### Finding the share of Cd replaced by Hg that gives CdTe (zinc blende) a wanted volume per atom

At which share of Cd replaced by Hg does the volume per atom of CdTe (zinc blende) reach 34.229 Å³, within 0.020 Å³? This is answered with PBEsol calculations in the unnamed code. Only the following settings can be run: 0, 25, 50, 75 and 100 %.

The first run, at 0 %, gives 34.156 Å³. First run: extreme setting, value too low. Only the settings on one side remain, so 25 % comes next. Result: 34.233 Å³. This is within the tolerance, so the search stops here. Between the runs, an interpolation puts the exact value of 34.229 Å³ at about 23.7 %.